### Finding a crystal with the wanted band gap among crystals of space group I-4m2

The target was a band gap of 3.1 eV, within 0.1 eV, and the candidates were 11 crystals of space group I-4m2. I calculated them one at a time with HSE06 in VASP. The structures were not relaxed in these runs, as that had already been done with r2SCAN. For every candidate the mean atomic mass was already available, as listed below.

| candidate | mean atomic mass (u) |
|---|---|
| Ga3As2P | 65.0 |
| Ga2BP3 | 40.5 |
| MgHg4S5 | 98.7 |
| ScNbSiGeO8 | 30.5 |
| Sc2GeTe2Se2 | 82.2 |
| Ga2AgAsSe2 | 80.0 |
| Cd4HgSe5 | 104.5 |
| In3SbAs2 | 102.7 |
| MgHg4Te5 | 146.5 |
| Y2H2C | 38.4 |
| NbAlO4 | 30.6 |

Earlier results for crystals of space group I-4m2 showed that those with a higher mean atomic mass mostly had a smaller band gap, so I used that to guide the choice.

My first pick was Ga3As2P, with a result of 1.8 eV. Since the value was too low, I went for ScNbSiGeO8, with a lower mean atomic mass of 30.5 u. It came out at 4.7 eV. The last two points, on a straight line, pointed to a mean atomic mass of about 49.5 u. Among the remaining crystals, Ga2BP3 with 40.5 u was closest. It gave 1.4 eV. Joining the last two results with a straight line gave about 35.3 u for the mean atomic mass needed. I picked Y2H2C (38.4 u), the nearest one left, and got 1.0 eV. The step to Y2H2C led away from the target, against expectation, so the mean atomic mass did not tell the whole story. The search continued. Since the value was too low, I went for NbAlO4, with a lower mean atomic mass of 30.6 u. It came out at 3.1 eV. The result was within the tolerance, so the search among the crystals ended here after five runs.